The task is to find the biaxial strain in the (11-20) plane at which the strain normal to the plane of AlCo6Mo (P-6m2) reaches -1.34 %, within 0.10 %. This is determined by calculations with PBE in VASP. Settings other than -1.6, -0.8, +0.8 and +1.6 % cannot be run.

Run 1 at -0.8 % gives 0.78 %. So far the value is too high. It is known that a crystal that is stretched in a plane usually gets thinner across it. The next setting is therefore +0.8 %, which gives -0.68 %. A straight line through the last two points meets the target at about +1.52 %, so the next run is at +1.6 %, the nearest available setting. It gives -1.30 %. This meets the target of -1.34 % within the tolerance, and the search stops here.

A complete list of the runs, in order of execution, follows.

| strain (%) | normal strain (%) |
|---|---|
| -0.8 | 0.78 |
| 0.8 | -0.68 |
| 1.6 | -1.30 |